The question is at which strain along [001] under uniaxial stress the density of ScTaPb2O6 (Amm2) comes to 8.93 g/cm³ to within 0.01 g/cm³. It is answered by calculations with PBEsol in the unnamed code. No setting other than -1, -0.5, 0, +0.5 and +1 % can be used in the runs.

An initial run at 0 % returns 8.99 g/cm³. At this stage the result is too high, and stretching a crystal usually lowers its density. Setting +0.5 % is therefore run next. It gives 8.96 g/cm³. Estimate (straight line through the last two runs): about +1.00 %. Next run at +1 %, nearest available. Result: 8.94 g/cm³. That lies within the tolerance, and no further runs are needed.